The aim was to find which of 8 films with (110) faces that contain tellurium had an electron affinity of 4.067 eV, within 0.030 eV. The electron affinity was calculated with PBE in VASP, one candidate at a time.

Before the search, the mean nearest-neighbour distance of each candidate was known from earlier calculations. The values were these.

```
candidate      crystal structure                    film  mean nearest-neighbour distance (Å)
AgInTe2(110)               I-42d                   9.3 Å                               2.7710
Zn2TeSe(110)                   –  9 Å, Se at the surface                               2.5120
SnTe(110)              rock salt                   9.1 Å                               2.9972
MgZnTe2(110)              Pmc2_1                   7.8 Å                               2.6502
CsKTe3(110)               Cmc2_1                  13.9 Å                               3.1703
SnPbTe2(110)              P4/mmm                  13.0 Å                               3.0763
Na2Te(110)          antifluorite                  12.9 Å                               3.1174
Cd5Te3S2(110)                  –  12 Å, S at the surface                               2.6836
```

The choice of candidates followed earlier results for films with (110) faces that contain tellurium, in which a larger mean nearest-neighbour distance mostly came with a smaller electron affinity.

CsKTe3(110) was calculated first and gave 3.630 eV. This was too low, so a crystal with a smaller mean nearest-neighbour distance came next: SnTe(110), with 2.9972 Å. It gave 3.948 eV. The result fell short of the target, and AgInTe2(110), whose mean nearest-neighbour distance was 2.7710 Å, was chosen for its smaller mean nearest-neighbour distance. It gave 4.181 eV. The search ended without a match. From the results so far and the rule that guided the search, the wanted crystal was expected to have a mean nearest-neighbour distance between 2.7710 Å and 2.9972 Å, but none of the untried candidates fell in that range. The closest result was that of AgInTe2(110), at 4.181 eV.